### Which of the crystals of four elements has the wanted effective electron mass

Which of these 14 crystals of four elements comes to an effective electron mass of 0.208 mₑ, within 0.010 mₑ? Each is calculated in turn with HSE06 using the unnamed plane-wave code.

The table lists the minimum direct gap of every candidate, taken from earlier calculations.

```
candidate             minimum direct gap (eV)
Mg2GeSnS6 (R3)                            2.3
AlGa4P4N (R3m)                            0.9
Al2CuAgTe4 (I-42m)                        1.5
Al5Ga3As4P4 (Cm)                          1.1
GaInHgTe4 (I-4)                           1.4
Al6SbAs4P (P3m1)                          1.3
AlGa2Au3O6 (C2/m)                         1.7
LiInSeS (I2_12_12_1)                      2.9
Zn2AlAuTe4 (I-42m)                        1.6
Li2GaInS4 (I-4)                           3.7
ZrZnCu2Se4 (I-4)                          2.2
Mg2Zn3SeS4 (I-4m2)                        3.5
GaAgHg2Te4 (I-42m)                        0.6
LaLuAl2O6 (P4/mmm)                        4.9
```

Within crystals of four elements, earlier results link a larger minimum direct gap to a larger effective electron mass in most cases. This points the search to the next candidate. First comes LiInSeS, whose effective electron mass is 0.271 mₑ. Too high. The next candidate should have a smaller minimum direct gap, so we take Mg2GeSnS6 (2.3 eV). Its result is 0.201 mₑ. This crystal is therefore the one sought, and the search ends after two runs.